Calculations with PBEsol in the unnamed code are made one candidate at a time to find which of 11 crystals of space group I-4m2 has a bulk modulus of 49 GPa, within 7 GPa. Values of formation energy for all candidates are available from previous calculations:

| candidate | formation energy (eV/atom) |
|---|---|
| VWO4 | -2.17 |
| SiGe9 | 0.01 |
| ZrTi2WSi4 | -0.29 |
| NbWO4 | -2.24 |
| TiCu2Ag | 0.04 |
| AlIn4As3P2 | -0.24 |
| Ti2Mo2CN | -0.68 |
| Ga2InSb3 | -0.09 |
| GaIn2As2P | -0.22 |
| TaWO4 | -2.27 |
| Ga3In5Sb8 | -0.07 |

Among crystals of space group I-4m2, those with a higher formation energy have mostly had a lower bulk modulus in earlier results, and the search uses this as a guide.

First, AlIn4As3P2 is calculated. Its bulk modulus is 63 GPa. The value lies above the target, so Ga3In5Sb8, whose formation energy is higher at -0.07 eV/atom, is calculated next. It gives 45 GPa. This lies inside the tolerance, which identifies this crystal as the one sought.